## Finding the pressure that gives ScSb (rock salt) a chosen lattice parameter a

Our target is a lattice parameter a of 5.6778 Å for ScSb (rock salt), with a tolerance of 0.0070 Å. The setting we vary is the pressure, and each run uses LDA in GPAW. Runs are limited to 0, 1.5, 3 and 4.5 GPa, and no other setting can be chosen.

The search begins with a run at 4.5 GPa, which gives 5.6357 Å.

The current value is too low. Since pressure usually shortens the lattice parameters, the next setting has to lie on the side that corrects this, which is 1.5 GPa. It gives 5.6992 Å.

A straight line through the last two runs reaches the target at about 2.5 GPa. The nearest setting available is 3 GPa, which gives 5.6663 Å.

The target of 5.6778 Å lies between the results for 1.5 GPa and 3 GPa, which are neighbouring settings, but neither result is within the tolerance. The closer of the two is 3 GPa, with 5.6663 Å. A straight line between the two results reaches the target at about 2.5 GPa.

The table below lists every run described above, in the order in which it was made.

| pressure (GPa) | a (Å) |
|---|---|
| 4.5 | 5.6357 |
| 1.5 | 5.6992 |
| 3 | 5.6663 |